I sought the pressure at which the change in volume per atom of AlGa7N8 (Cm) reaches −3.23 % within 0.20 %, using CHGNet 0.3.0 calculations in the chgnet package. Calculations can be carried out only at the following settings: 2, 4, 6 and 8 GPa.

I started the search at 2 GPa, which gave −1.00 %. Starting from an extreme setting gave a value that was too high. With every remaining setting on one side, 4 GPa was tried next, and the result was −2.12 %. From a linear estimate through the last two points, the target should lie at roughly 6.0 GPa. I chose 6 GPa as the nearest available setting, which gave −3.13 %. This lies within the tolerance around the target of −3.23 %, so I ended the search after three runs.